Here the aim is to adjust the thickness of a film with (10-10) faces until the electron affinity of AlN (wurtzite) comes within 0.009 eV of 3.321 eV. Each run is a calculation with PBEsol in CP2K. It should be mentioned that the crystal structures were taken from an earlier relaxation with PBE. It should be kept in mind that runs are possible at 5.4, 8.1, 10.8 and 13.5 Å and at no other settings.

A first calculation is made at 13.5 Å. The result is 3.143 eV. With the first run at an end of the range and its result too low, the remaining candidates lie on one side. 10.8 Å is run next and gives 3.204 eV.

Since the last step brought us closer without reaching the target, we continue in the same direction to 8.1 Å. The result is 3.290 eV. We moved the right way, but not far enough. The next run is therefore at 5.4 Å, further on, and gives 3.321 eV. Since this value is close enough to the target of 3.321 eV, the search is complete. It took four runs.